### Target formation energy within crystals that contain aluminium

This search goes through 11 crystals that contain aluminium, one at a time, until one shows a formation energy of -0.56 eV/atom within 0.09 eV/atom. Method: revPBE+D3 in SIESTA. From earlier calculations, mean nearest-neighbour distance for each candidate is as follows.

```
candidate,mean nearest-neighbour distance (Å)
Al2SbP (Cm),2.452
Al5BiP4 (I-4),2.409
Al2SbAs (Cm),2.529
Al4Sb2AsP (Cm),2.485
AlGaO3 (C2/m),1.865
Al5SbP4 (I-4),2.401
Al3GaO6 (Cm),1.828
AlInO3 (Cm),1.915
Al4GeO8 (C2/m),1.814
Al2O3 (C2/m),1.795
AlGa3O6 (Cm),1.878
```

The choice follows earlier results for crystals that contain aluminium: those with a larger mean nearest-neighbour distance mostly have a higher formation energy as well.

Al4Sb2AsP is calculated first and gives -0.35 eV/atom. Since the value is too high, Al5BiP4 is tried next for its smaller mean nearest-neighbour distance of 2.409 Å. It gives -0.48 eV/atom. That matches the target of -0.56 eV/atom within the tolerance. Search done after two runs.